A beginner's guide to choosing among crystals of four elements by minimum direct gap

Here we search 9 crystals of four elements for one with a minimum direct gap of 1.1 eV, with a tolerance of 0.1 eV. Each step is a PBEsol calculation in GPAW 26.7.0 for a single candidate. Before we start, it helps to look at the formation energy of each candidate, which is known from earlier calculations.

```
candidate    structure  formation energy (eV/atom)
ZrAl2PbO6         Imm2                       −2.66
Al2CuAgCl8         P-4                       −1.21
K2CuAsCl6        Fm-3m                       −1.21
SiGePb2O8           Pm                       −1.43
MgSiAsP     I2_12_12_1                       −0.35
Zr2HfTiO8         Immm                       −3.37
Hf2TiSnO8           P2                       −2.95
Al3GaSbAs3        Ima2                       −0.30
Mg6TeSeS4           P3                       −1.28
```

For crystals of four elements, earlier results suggest that a higher formation energy usually goes with a smaller minimum direct gap. This helps us decide which candidate to try.

To begin, we take Al3GaSbAs3, which gives 0.5 eV. The result is below the target. Following the rule of thumb, we move to a lower formation energy and choose Al2CuAgCl8 (−1.21 eV/atom), which gives 2.5 eV. If the formation energy and the result were linked by a straight line, the target would sit at about −0.57 eV/atom. We choose MgSiAsP, whose formation energy of −0.35 eV/atom is closest, and get 1.1 eV. This lies within the tolerance, so the search ends with this crystal.